### Finding the share of Sn replaced by Pb that gives CsSnI3 (P4/mbm) the wanted lattice parameter a

The aim here is to find the share of Sn replaced by Pb at which the lattice parameter a of CsSnI3 (P4/mbm) reaches 8.820 Å, within 0.003 Å. The calculations use PBE in CP2K. The settings available for the runs were 0, 25, 50, 75 and 100 %, and no others.

Starting with 0 %, we get 8.775 Å. Our first run used the outermost setting there is, and the value it gave is too low. That leaves just one side to explore, so we move on to 25 %, which yields 8.788 Å. From the last two runs, a linear estimate gives about 87 %. We take the nearest available setting, 75 %, and obtain 8.818 Å. That is close enough to the target of 8.820 Å, and the search stops after three runs.